We look for a crystal with an electronic permittivity of 8.99, within 0.20, among 14 crystals of space group P-3m1, calculating one candidate after another with PBEsol in VASP.

Previous calculations supply the band gap of all the candidates, gathered in the table below.

```
candidate   band gap (eV)
Ca2MgO3               3.9
BaLi2S2               2.7
BaSr2Ti3O9            1.8
Mg2GeO4               3.4
K3NaCr2O8             3.0
Ga2InN3               0.4
K2AgI3                2.4
Ca2MgSe3              2.0
YGa2InO6              1.9
Cs2PtF6               2.6
Ba2MgS3               1.9
Ca2MgS3               2.3
SrCa2Te3              1.4
K3BrCl2               4.5
```

Among crystals of space group P-3m1, a larger band gap has usually gone together with a lower electronic permittivity. That pattern steers the search.

Beginning with SrCa2Te3, we obtain an electronic permittivity of 6.67. That is too low, so the next candidate should have a smaller band gap: Ga2InN3, with 0.4 eV. It gives 9.05. That settles it: this is the crystal that meets the target of 8.99.